## Searching among crystals of space group Pm-3m for a chosen elastic constant C44

The question here is which of 9 crystals of space group Pm-3m has an elastic constant C44 of 82.04 GPa, to within 3.00 GPa. I calculated the elastic constant C44 of the candidates one after another with PET-OMat-S, using UPET. The mean nearest-neighbour distance of every candidate is known from earlier calculations and is given in the following table.

```
candidate  mean nearest-neighbour distance (Å)
Ni3NCl3                                 2.2952
CdNi3N                                  2.0854
ZnCo3N                                  2.0271
La3AlB                                  2.8618
Mg3AsH3                                 2.4699
CdSn3S4                                 2.8855
Mn3InC                                  2.1213
Ni3AgC                                  2.0698
CoW15                                   2.7412
```

I chose candidates using a trend seen in earlier results for crystals of space group Pm-3m: those with a larger mean nearest-neighbour distance mostly have a lower elastic constant C44.

My first calculation was for Mg3AsH3, giving 30.47 GPa.

The value falls short of the target. I therefore chose a candidate with a smaller mean nearest-neighbour distance, namely ZnCo3N (2.0271 Å), and obtained 82.18 GPa.

The crystal thus meets the criterion, and the search was complete after two runs.